**Target mean nearest-neighbour distance for Hf2S (P6_3/mmc): search over pressure**

For Hf2S (P6_3/mmc), the pressure giving a mean nearest-neighbour distance of 2.5813 Å within 0.0030 Å is located by calculations with PBE in CP2K. Runs can be performed at 0, 4, 8 and 12 GPa, and at no other setting.

The search starts at 0 GPa, with a result of 2.6273 Å.

It is known that pressure usually brings the atoms closer together. As the value was too high, the search moved to 4 GPa, and the result was 2.6039 Å.

Linear estimation from the last two runs places the target near 7.9 GPa. The closest available setting, 8 GPa, gives 2.5829 Å.

This lies within the tolerance of the target value, and the search ends here.

The following table summarizes every run described in the text, in the sequence in which it was performed.

| pressure (GPa) | mean nearest-neighbour distance (Å) |
|---|---|
| 0 | 2.6273 |
| 4 | 2.6039 |
| 8 | 2.5829 |